Goal of this workflow: among 12 films that contain antimony, find one whose electron affinity is within 0.030 eV of 4.082 eV. The candidates are calculated one at a time in GPAW at the r2SCAN level. Each candidate's band gap is known from previous calculations and is listed below.

| candidate | crystal structure | film | band gap (eV) |
|---|---|---|---|
| Ge2BiSbTe5(010) | Cm | 9.1 Å | 0.2 |
| Al2InSb3(010) | Imm2 | 20.2 Å | 0.9 |
| AlIn2SbP2(11-20) | P-3m1 | 3.8 Å | 0.2 |
| GaIn3Sb2As2(010) | Cm | 11.0 Å | 0.8 |
| AlGaSbAs(11-20) | P3m1 | 6.3 Å | 0.7 |
| AlGa2Sb2As(100) | Imm2 | 8.6 Å | 0.8 |
| B3SbAs2(010) | Imm2 | 10.5 Å | 0.2 |
| GaSb(10-10) | wurtzite | 11.4 Å | 0.7 |
| InAlSb2(11-20) | P3m1 | 6.7 Å | 0.8 |
| AlBSb2(11-20) | R3m | 4.0 Å | 1.3 |
| AlSb(110) | zinc blende | 13.2 Å | 1.0 |
| BSbO4(100) | I-4 | 12.0 Å | 3.0 |

Previous results for films that contain antimony show electron affinity mostly decreasing as band gap increases, so the candidates are chosen with that in mind.

To begin, we calculate GaIn3Sb2As2(010) and obtain 4.136 eV. We need to come down, so we try AlSb(110), whose band gap of 1.0 eV is larger. The calculation gives 4.103 eV. Since the value is within the tolerance, this is the crystal the search was meant to find.